## Finding the biaxial strain in the (001) plane at which GaCuW2O8 (P2) reaches a set density

Using PET-MAD-S 1.6+D3(BJ) in UPET, I search for the biaxial strain in the (001) plane that gives GaCuW2O8 (P2) a density of 7.93 g/cm³, with a tolerance of 0.03 g/cm³. The available settings are -3, -1.5, 0, +1.5 and +3 %. I cannot run the calculation at any other value.

My first run is at 0 % and gives 8.21 g/cm³. So far the result has been too high. Stretching a crystal usually lowers its density, which is why I chose +1.5 % for the next run. The result was 8.06 g/cm³.

A linear estimate from the last two runs puts the target near +2.8 %, so I run at +3 %, the closest setting available. It gives 7.92 g/cm³. That is within the tolerance, so the search stops here.